Exercise: at which biaxial strain in the (0001) plane does the volume per atom of Al4C3 (R-3m) reach 11.85 Å³, within 0.01 Å³? We answer this with calculations using PBE in VASP. Only the following settings can be computed: -0.5, 0, +0.5 and +1 %.

At 0 %, the first calculation gives 11.65 Å³.

We have a value that is too low. It is known that stretching a crystal usually gives it more volume. This points to +1 % as the next setting. That run gives 11.85 Å³. That is within the tolerance, and no further run is needed.